Finding the biaxial strain in the (10-10) plane that gives Al3Cu2 (P-3m1) a target strain normal to the plane

The task is to find the biaxial strain in the (10-10) plane at which Al3Cu2 (P-3m1) has a strain normal to the plane of 0.87 %, to within 0.20 %. The calculations use PET-OMat-S in UPET. Keep in mind that runs are possible only at -1.6, -0.8, +0.8 and +1.6 %.

Our first calculation is at +0.8 %. It gives -0.74 %. So far the result is too low. We know that a crystal that is stretched in a plane usually gets thinner across it, and this tells us which side to move to. The next setting is -1.6 %, and it gives 1.96 %. Fitting a straight line through the last two results gives about -0.63 %. The next run is at -0.8 %, as close as we can get, and it gives 0.92 %. That is within the tolerance, and the search ends here.